## Pressure required for a target volume per atom in TiPd4Ge (P-6m2)

At which pressure does the volume per atom of TiPd4Ge (P-6m2) come to 14.79 Å³, within 0.03 Å³? Calculations with PBEsol in GPAW 26.7.0 are used to answer this. The available settings are limited to 0, 3, 6 and 9 GPa.

A first run at 3 GPa yields 14.54 Å³. So far the result is too low. It is known that pressure lowers the volume per atom. This points to 0 GPa as the next setting, and it gives 14.77 Å³. The value falls inside the tolerance, which ends the search.